At which biaxial strain in the (100) plane does the Fermi velocity of CrWB2 (Amm2) come to 4.36 ×10⁵ m/s, within 0.03 ×10⁵ m/s? Calculations with LDA in VASP answer this. Runs are available only at the following settings: -1.2, 0, +1.2 and +2.4 %.

Starting at 0 %, the calculation gives 4.21 ×10⁵ m/s. The result falls short of the target. A second run at +1.2 % is needed to see which way to go, and it gives 4.03 ×10⁵ m/s.

A linear estimate from the last two runs points to about −1.0 %. The run is made at −1.2 %, the nearest available setting, and yields 4.35 ×10⁵ m/s. The result lies within the tolerance, and the search is finished.

Here is the full list of runs, kept in the order in which they were made.

```
strain (%)  mean Fermi velocity (×10⁵ m/s)
0                                     4.21
1.2                                   4.03
−1.2                                  4.35
```